This entry searches for the pressure at which NaLiBrCl (R3m) has a static permittivity of 10.9, within 0.2. All runs use PBE in VASP 6.6.1. Runs are available only at 0, 0.5, 1 and 1.5 GPa.

Starting at 0 GPa gives 12.5. The first run sat at an extreme setting and came out too high. That leaves settings on one side only. 1 GPa is next. It gives 10.1.

The last two runs, joined by a straight line, point to about 0.67 GPa. The closest available setting is 0.5 GPa, which gives 11.0. That is close enough to 10.9. Search done after three runs.